In this exercise we look among 11 crystals of space group R3m for one with a bulk modulus of 67.41 GPa, within 6.00 GPa. The bulk modulus is calculated for one candidate at a time with PET-MAD-S 1.6+D3(BJ) in UPET.

The table below lists the volume per atom of every candidate, taken from earlier calculations.

```
candidate    volume per atom (Å³)
Zn5Te3Se2                    25.7
VAlC2                        11.6
LiGaTeS                      24.5
Bi4TeSe5                     29.7
YSc2AlN4                     11.2
NaGaTeS                      28.9
Ga6InAs7                     23.2
Bi3SbTe3Se3                  31.1
KGaTeS                       33.7
SiSnC2                       13.1
Al4SbAs3                     24.1
```

Earlier results for crystals of space group R3m show that those with a larger volume per atom mostly have a lower bulk modulus, and we use this to guide the choice of candidates.

1. The calculation for VAlC2, our first candidate, yields 173.78 GPa.
2. Since we are above the target, the next candidate should have a larger volume per atom. We choose LiGaTeS, whose volume per atom is 24.5 Å³, and get 36.48 GPa.
3. A straight line through the last two results puts the target at a volume per atom of about 21.6 Å³. Of the candidates left, Ga6InAs7 is closest, at 23.2 Å³. It gives 63.39 GPa.

This is the crystal we wanted, found after three runs.